The aim here is to find at which pressure the density of NiSi2 (fluorite) comes to 4.88 g/cm³, within 0.01 g/cm³. I answer this with r2SCAN calculations in the unnamed plane-wave code. Calculations can be carried out only at the following settings: 0, 2, 4, 6 and 8 GPa.

The initial calculation at 6 GPa resulted in 5.06 g/cm³. Given that pressure raises the density, and that the value so far was too high, the appropriate next setting was 4 GPa. At this setting I found 5.00 g/cm³. A straight line through the last two runs reaches the target at about 0.0 GPa. The nearest available setting is 0 GPa, which gave 4.89 g/cm³. The result agrees with the target within the tolerance, and the search was complete after three runs.